Search of crystals that contain aluminium for a set value of longitudinal speed of sound

The aim is to find which of 9 crystals that contain aluminium has a longitudinal speed of sound of 5.75 km/s, to within 0.10 km/s. The longitudinal speed of sound is calculated with MACE-MPA-0 in MACE, one candidate at a time. The table below gives the known mean atomic mass of each candidate.

```
candidate           mean atomic mass (u)
Al2Ga2SbAs3 (Pm)                      67
Al3SbAsP (P3m1)                       51
Al3Ga2InP6 (P31m)                     43
NbAlO4 (P2_1)                         31
Al6PN5 (Cm)                           22
Al5SbAs2P2 (I-4m2)                    47
Al3CuRu (I4mm)                        49
AlCo6Cu (P4/mmm)                      56
AlGaB2As4 (P-42m)                     52
```

The choice is guided by earlier results for crystals that contain aluminium: within that group, those with a higher mean atomic mass mostly show a lower longitudinal speed of sound.

For Al5SbAs2P2, the first candidate, the longitudinal speed of sound comes out at 6.22 km/s.

This is too high, so the next candidate has a higher mean atomic mass: Al3SbAsP, with 51 u. It gives 5.69 km/s.

This crystal matches the target within the tolerance and is the one sought.